# Matching a wanted shear modulus across crystals that contain oxygen

Target: a shear modulus of 95.69 GPa within 1.00 GPa, among 16 crystals that contain oxygen. Each candidate is calculated in turn with PBE+D3(BJ) in the unnamed code.

Earlier calculations give the formation energy of each candidate:

```
candidate          formation energy (eV/atom)
HfTaSi2O8 (C2/m)                       -2.758
CrMoO6 (Pm)                            -1.763
LaBiTe2O (P4/nmm)                      -1.564
La3YI4O4 (I4mm)                        -2.971
LaYI2O2 (Imma)                         -2.959
CeSO (P3m1)                            -2.569
LiHO (P4/nmm)                          -1.609
SnO (P4/nmm)                           -1.342
ZnCdSn2O6 (R3)                         -1.519
Sb4S3O3 (C2)                           -0.737
CdBiBrO2 (P2_1/m)                      -1.216
MgSn3O4 (Cm)                           -1.458
TiBiO3 (R-3)                           -2.100
LuBiS2O (P4/nmm)                       -1.776
As4S3O3 (C2)                           -0.621
Ba2ScNbO6 (Fm-3m)                      -3.212
```

For crystals that contain oxygen, earlier results link a higher formation energy mostly to a lower shear modulus. The choice of candidates follows this.

1. The first candidate, ZnCdSn2O6, gives 42.60 GPa.
2. Below the target, so a lower formation energy is tried next. Ba2ScNbO6, at -3.212 eV/atom, gives 95.56 GPa.

This crystal is the one looked for, and the search ends here.